We had 11 crystals of space group Imm2 and wanted one with a formation energy of -0.975 eV/atom, give or take 0.100 eV/atom. Each candidate took its own PBEsol calculation in VASP, one after the other.

Earlier calculations had already given us the volume per atom of all the candidates. They are listed here.

| candidate | volume per atom (Å³) |
|---|---|
| Hf2SiSnO8 | 11.2 |
| GaIn4Sb4As | 32.0 |
| FeCoPt | 12.4 |
| In2WB2 | 15.4 |
| KLaAs | 30.3 |
| Mg3Pb2SeS4 | 27.5 |
| LaTiAl2O6 | 10.1 |
| TiSnPb2O6 | 13.0 |
| PtIr3 | 14.4 |
| GaIn2SbN2 | 18.8 |
| ScAlInN3 | 10.8 |

Earlier work on crystals of space group Imm2 had shown that a larger volume per atom mostly meant a higher formation energy, so we chose accordingly.

1. We picked FeCoPt to start with, and it came out at -0.070 eV/atom.
2. To bring the value down, the next pick had a smaller volume per atom. It was ScAlInN3, whose volume per atom was 10.8 Å³, and the result was -0.978 eV/atom.

So this was the crystal we had been looking for.